**Crystals of space group P4/mmm that contain nickel: selection by transverse speed of sound**

This report covers a search among 11 crystals of space group P4/mmm that contain nickel for a transverse speed of sound of 3.485 km/s within 0.030 km/s. Each candidate is calculated separately with PBE in VASP.

Values of mean atomic mass, available for all candidates, are given in the following table.

```
candidate  mean atomic mass (u)
FeCoNi2                   58.04
Al5Ni3Cu2                 43.81
ZnNi                      62.04
Ni2CN                     35.85
Ni2HgSi                   86.52
AlNi                      42.84
NiCu                      61.12
NiMo                      77.32
NiRuSi2                   53.98
Al2NiCu                   44.05
Al2NiRh                   53.89
```

Among crystals of space group P4/mmm that contain nickel, a higher mean atomic mass has mostly gone with a lower transverse speed of sound in earlier results, and the search uses this to choose the next candidate.

NiRuSi2 is calculated first and gives 3.071 km/s. Too low. Moving to a lower mean atomic mass, AlNi (42.84 u) is calculated and yields 3.502 km/s. This crystal meets the target, and no further candidates need to be checked.